### Looking among crystals that contain gallium for a set band gap

Aim: among 15 crystals that contain gallium, find one with a band gap of 0.501 eV, within 0.090 eV. Candidates are calculated one by one with HSE06 in VASP. Relaxation of the structures was done first, with r2SCAN. The table lists the mean atomic mass of each candidate, which is already known.

```
candidate    structure  mean atomic mass (u)
GaIn4As5            Cm                 90.36
YGaCu2O4          Imm2                 43.71
Al3Ga3Sb5As       P3m1                 81.15
ZnGa2GeO6        P-6m2                 37.34
GaInAsP            R3m                 72.61
GaIn3Sb4         P-43m                112.65
AlGaIn4N6           Cm                 53.34
Al3GaSb3As          Pm                 73.86
GaInAu2S4        I-42m                 88.34
Al3GaSb4           R3m                 79.71
GaInAsP             Pm                 72.61
Ga6Sb3As2P          Cm                 80.37
Al2Ga2Sb3As         Pm                 79.20
ScGaO3             R3c                 32.54
GaBPN           Pmn2_1                 31.38
```

Among crystals that contain gallium, a higher mean atomic mass has mostly gone with a smaller band gap in earlier results. The search uses this as a guide, within crystals that contain gallium. The search starts with Al3GaSb4, whose band gap comes out at 1.282 eV. Since the value is too high, GaIn4As5 is chosen for its higher mean atomic mass of 90.36 u. Its result is 0.337 eV. A straight line through the two latest results meets the target at a mean atomic mass of about 88.51 u. GaInAu2S4 (88.34 u) is the nearest still untried, and it gives 0.490 eV. This is the crystal in question, and the search ends.